A search for a given formation energy among crystals of three elements

Task: among 10 crystals of three elements, find one with a formation energy of -1.2724 eV/atom, within 0.0500 eV/atom. Each candidate is calculated separately with PBEsol in VASP 6.6.1.

Known in advance is the mean atomic mass of each candidate, as listed here:

```
candidate	mean atomic mass (u)
Ag3PTe4 (I-42m)	108.1
Si5Ge6Sn (P3m1)	57.9
CuAgPt2 (Heusler)	140.4
Sc3AlPb (Pm-3m)	73.8
NiPtAs4 (P2_1/c)	92.2
LiSnPb2 (Heusler)	135.0
Ta2CoMo (Heusler)	129.2
In2CuSn2 (I4/mmm)	106.1
Mg2SiO4 (Pnma)	20.1
LuAlP2 (P3m1)	66.0
```

Among crystals of three elements, earlier results show that a higher mean atomic mass mostly goes with a higher formation energy. We use this to choose the next candidate. First, Ag3PTe4 is calculated, giving 0.0736 eV/atom. Since the result is too high, we pick a crystal with a lower mean atomic mass, namely Si5Ge6Sn (57.9 u), and get 0.0615 eV/atom. The result is too high, so the search moves to a lower mean atomic mass. For Mg2SiO4, with 20.1 u, the value is -2.9299 eV/atom. After three runs, the search stops without a match. The results so far and the rule behind the search say that the wanted crystal should have a mean atomic mass between 20.1 u and 57.9 u. None of the untried candidates falls in that range. The closest result was that of Si5Ge6Sn, with 0.0615 eV/atom.